### Pressure as a means of setting the minimum direct gap of H3SeC4 (P2_1/c)

This entry records the search for the pressure at which the minimum direct gap of H3SeC4 (P2_1/c) reaches 3.294 eV, within 0.030 eV. Each run is a HISS calculation performed in the unnamed plane-wave code. The crystal structures had been relaxed with r2SCAN+D3(BJ) before these calculations were performed. Calculations are available only at the following settings: 0, 1.5, 3 and 6 GPa.

A first calculation at 0 GPa returns 3.479 eV. At the extreme setting used first, the value was too high. This leaves only the settings on one side to be tried. The run at 3 GPa gives 3.366 eV. A straight line through the last two runs reaches the target at about 4.9 GPa. The nearest available setting is 6 GPa, which gives 3.200 eV. The search ends without a setting that satisfies the tolerance. The results for 3 GPa and 6 GPa, which are adjacent among the available settings, bracket the target of 3.294 eV, yet both fall outside the tolerance. The nearest result is 3.366 eV, at 3 GPa. A straight line between the two points meets the target at approximately 4.3 GPa.